**The biaxial strain in the (0001) plane at which GaIn3Te2Se2 (P3m1) attains a chosen density**

Here the question is at which biaxial strain in the (0001) plane the density of GaIn3Te2Se2 (P3m1) comes to 5.78 g/cm³ (within 0.01 g/cm³). Calculations with r2SCAN+rVV10 in the unnamed code provide the answer. Runs are available at -3.6, -2.4, -1.2 and 0 % and at no other settings.

The first run, at 0 %, gives 5.50 g/cm³. The value so far is too low. Since stretching a crystal usually lowers its density, the next run moved to -1.2 %, which gave 5.59 g/cm³.

Following a straight line through the two most recent runs, we expect the target around -3.7 %. At -3.6 %, the nearest available setting, we obtain 5.78 g/cm³. The result falls within the tolerance, so this setting is the one we keep.